We look for the share of Hf replaced by Ti at which the density of Hf4ZnAu (C2/m) equals 12.44 g/cm³, allowing a tolerance of 0.30 g/cm³. The answer comes from calculations with PBEsol in Quantum ESPRESSO. The runs were limited to 0, 25, 50, 75 and 100 %, and any answer has to be chosen from among these settings.

The first run, at 0 %, gives 13.91 g/cm³. The search began at one boundary of the settings, where the value proved too high. Moving to the only side left, it tries 25 % and finds 12.62 g/cm³. This is close enough to 12.44 g/cm³ to stop, after two runs in total.